The aim was to find the biaxial strain in the (0001) plane at which the mean nearest-neighbour distance of MoSe2 (R3m) reached 2.506 Å, within 0.001 Å. Each run was an LDA calculation in GPAW. The calculations could be set up only at the following settings: -1.5, -0.75, 0, +0.75 and +1.5 %.

At 0 %, the first result was 2.501 Å.

At this point the result was too low. It is known that stretching a crystal usually moves its atoms apart, so the search moved to +0.75 %. This gave 2.506 Å. Since this lay within the tolerance, the search was complete.